GeSiC2 (P3m1): share of Ge replaced by Pb required for a target lattice parameter c

The task is to find the share of Ge replaced by Pb that brings the lattice parameter c of GeSiC2 (P3m1) to 5.31 Å, within 0.02 Å, with PBEsol calculations in the unnamed code. No settings other than 0, 33.3, 66.7 and 100 % were accessible to the calculations.

The search starts at 0 %, which gives 5.18 Å. The value from the first run, made at an extreme setting, lies below the target. With the search thus confined to one side, 66.7 % follows and gives 5.47 Å. A straight line through the last two runs reaches the target at about 30 %. The nearest available setting, 33.3 %, gives 5.31 Å. This is close enough to the target, and three runs suffice.